### A wanted work function among films with (010) faces that contain tin

The search covers 14 films with (010) faces that contain tin. Goal: a work function of 3.5 eV, within 0.1 eV. Each candidate is run separately with PBEsol in GPAW. For each candidate, earlier calculations have already given the mean nearest-neighbour distance:

| candidate | crystal structure | film | mean nearest-neighbour distance (Å) |
|---|---|---|---|
| CuAuSn2(010) | Imm2 | 10.5 Å | 2.64 |
| AuPdSn8(010) | C222 | 17.4 Å | 2.77 |
| In2TlSn3(010) | – | 10 Å, Tl at the surface | 3.15 |
| SrCaGeSn(010) | – | 9 Å, Sr at the surface | 2.89 |
| Si3GeSnC3(010) | Cm | 10.3 Å | 1.96 |
| Ag2PdSn(010) | P2_1/m | 7.0 Å | 2.77 |
| SiGeSn2(010) | – | 8 Å, Ge at the surface | 2.61 |
| Ga4Si3Ge3Sn2(010) | – | 8 Å, Ga at the surface | 2.58 |
| Si3GeSn6Pb2(010) | – | 8 Å, Pb at the surface | 2.68 |
| Si2GeSnC2(010) | Cm | 5.1 Å | 1.99 |
| CuPdSn2(010) | Pnnm | 14.1 Å | 2.63 |
| Si3Ge3SnC(010) | Cm | 5.8 Å | 2.18 |
| In2SnPb3(010) | – | 10 Å, Sn at the surface | 3.15 |
| Ca2GeSn(010) | Amm2 | 9.3 Å | 2.87 |

Earlier results for films with (010) faces that contain tin show that a larger mean nearest-neighbour distance mostly goes with a smaller work function. This guides the choice.

To begin, SrCaGeSn(010) was calculated. It gives 3.2 eV.

Below target, so Si3GeSn6Pb2(010) is chosen for its smaller mean nearest-neighbour distance of 2.68 Å. It yields 4.1 eV.

To bring the value down, the next candidate has a larger mean nearest-neighbour distance: AuPdSn8(010) (2.77 Å). It returns 4.1 eV.

Above target, so Ca2GeSn(010) is chosen for its larger mean nearest-neighbour distance of 2.87 Å. It yields 3.5 eV.

With this result, the crystal sought is identified.